The aim is to find the pressure at which the lattice parameter c of ZrTaSiC (R3m) reaches 19.833 Å, within 0.010 Å. This is determined by calculations with PBE in VASP. Calculations are available only at the following settings: 0, 3, 6 and 9 GPa.

Run 1 is made at 0 GPa and gives 20.131 Å. It is known that pressure usually shortens the lattice parameters. As the value was too high, the search moved to 6 GPa, and the result was 19.929 Å. From a straight line through the two latest runs, the target lies at about 8.9 GPa. The nearest setting available is 9 GPa. It gives 19.838 Å. This meets the target within the tolerance. In total, three runs were needed.